### Minimum direct gap of Mg5CdO6 (C2/m) as a function of biaxial strain in the (001) plane

At which biaxial strain in the (001) plane does the minimum direct gap of Mg5CdO6 (C2/m) come to 2.72 eV, within 0.01 eV? Runs with PBEsol in GPAW 26.7.0 were made to find out. No runs were possible between or beyond the listed settings, which were -0.75, 0, +0.75 and +1.5 %.

The search began at 0 %, which gave 2.87 eV.

The result exceeded the target, but a single run gave no direction. A second run at −0.75 % gave 2.94 eV.

A straight line through the last two runs reached the target at about +1.61 %. The nearest setting available, +1.5 %, gave 2.72 eV.

The result fell within the tolerance, and no further runs were needed.

The table below records every run in the order in which it was carried out.

| strain (%) | minimum direct gap (eV) |
|---|---|
| 0 | 2.87 |
| −0.75 | 2.94 |
| 1.5 | 2.72 |